### Screening of crystals of space group R3m for a chosen bulk modulus

This search looks through 11 crystals of space group R3m for a bulk modulus of 32 GPa, within 3 GPa. I ran rev-vdW-DF2 calculations in VASP 6.6.1 for one candidate after another.

For each candidate, the mean nearest-neighbour distance from earlier calculations is as follows.

<table>
<tr><th>candidate</th><th>mean nearest-neighbour distance (Å)</th></tr>
<tr><td>ZnSnS2</td><td>2.442</td></tr>
<tr><td>BiSbSe3</td><td>2.885</td></tr>
<tr><td>AlSe</td><td>2.467</td></tr>
<tr><td>BiSbS3</td><td>2.754</td></tr>
<tr><td>BN</td><td>1.450</td></tr>
<tr><td>WO2</td><td>2.051</td></tr>
<tr><td>GeSe</td><td>2.674</td></tr>
<tr><td>AsP</td><td>2.448</td></tr>
<tr><td>InPO3</td><td>1.685</td></tr>
<tr><td>BiSbTe3</td><td>3.087</td></tr>
<tr><td>In2SeS</td><td>2.609</td></tr>
</table>

Earlier results for crystals of space group R3m show that those with a larger mean nearest-neighbour distance mostly have a lower bulk modulus. I use this to guide the choice.

Starting candidate: BN, result 140 GPa. To bring the value down, I picked BiSbSe3, with a larger mean nearest-neighbour distance (2.885 Å), and got 37 GPa. From a straight line through the last two results, the target lies at a mean nearest-neighbour distance of about 2.955 Å. The run for BiSbTe3, the nearest remaining candidate at 3.087 Å, gave 35 GPa. For BiSbTe3 I obtained 35 GPa, which meets the target. In total I needed three runs.